Problem: at which biaxial strain in the (0001) plane does the minimum direct gap of SrCa2F6 (P-3m1) reach 7.389 eV, within 0.009 eV? I answer this with PBEsol calculations in Quantum ESPRESSO. The settings available to me are -3.6, -2.4, -1.2 and 0 %, and nothing in between.

At -1.2 % I obtain 7.277 eV.

Since the result is too low and a single run shows no direction, I add a run at -3.6 %. It yields 7.385 eV.

With this I have met the target of 7.389 eV after two runs.